At which biaxial strain in the (0001) plane does the band gap of GaIn3O6 (R3) come to 1.357 eV, within 0.010 eV? We answer this with PBE calculations in Quantum ESPRESSO. Calculations are available only at -3, -2, -1 and 0 %.

We begin at 0 %, which gives 1.158 eV.

Starting from an extreme setting, the first run fell short of the target. With one side of the range excluded, −1 % was chosen next and gave 1.245 eV.

The linear estimate from the last two runs places the target near −2.3 %. We run at −2 %, the closest available setting, and obtain 1.314 eV.

A straight line through the two most recent points meets the target near −2.6 %. The run at −3 %, the nearest possible setting, yields 1.359 eV.

The result meets the target of 1.357 eV within the tolerance, ending the search after four runs.